At which biaxial strain in the (001) plane does the volume per atom of Fe3Pd3Pt2 (P-4m2) reach 14.072 Å³, within 0.020 Å³? PBEsol calculations in VASP answer this. Only 0, +1.5, +3 and +4.5 % are available as settings for the runs.

The search begins at 0 %, which gives 13.720 Å³. The current result is too low. We use the fact that stretching a crystal usually gives it more volume and choose +3 % as the next setting. This run gives 13.987 Å³. The linear estimate from the last two runs points to about +4.0 %. We run at +4.5 %, the closest available setting, and obtain 14.085 Å³. We accept this result, since it falls within the tolerance around the target 14.072 Å³. The search ends after three runs.